## Picking a crystal by its lattice thermal conductivity at 300 K from crystals that contain antimony

Which of these 13 crystals that contain antimony has a lattice thermal conductivity at 300 K of 16.4 W/(m K), within 0.8 W/(m K)? We calculate the lattice thermal conductivity at 300 K for one candidate at a time, using PBEsol in VASP. Here is the Debye temperature for each candidate, as found in earlier calculations:

| candidate | structure | elastic Debye temperature (K) |
|---|---|---|
| Al2InSbP2 | Imm2 | 335.2 |
| GaIn2Sb3 | I-4m2 | 207.7 |
| AlIn4Sb5 | R3m | 206.0 |
| InBSbP | P3m1 | 352.9 |
| In3Sb2P | Imm2 | 218.8 |
| AlIn2SbAs2 | Cm | 249.8 |
| Al2GaSb3 | I-4m2 | 271.6 |
| Ga3SbAs2 | I-4m2 | 295.8 |
| AlBSbAs | R3m | 404.7 |
| In4SbP3 | P-43m | 255.6 |
| In6SbAs3P2 | P3m1 | 236.2 |
| Ga3SbP2 | I-4m2 | 348.1 |
| Al2GaInSb4 | P3m1 | 240.9 |

We can use a trend seen in earlier results for crystals that contain antimony. Those with a higher Debye temperature mostly have a higher lattice thermal conductivity at 300 K, which tells us where to look. The first candidate is Ga3SbP2, which gives 20.7 W/(m K). Too high. So we look for a lower Debye temperature and choose Ga3SbAs2, at 295.8 K. Its result is 20.1 W/(m K). Since the result is too high, the next candidate should have a lower Debye temperature. We take In4SbP3 (255.6 K) and get 16.6 W/(m K). We have found our crystal, so the search is finished.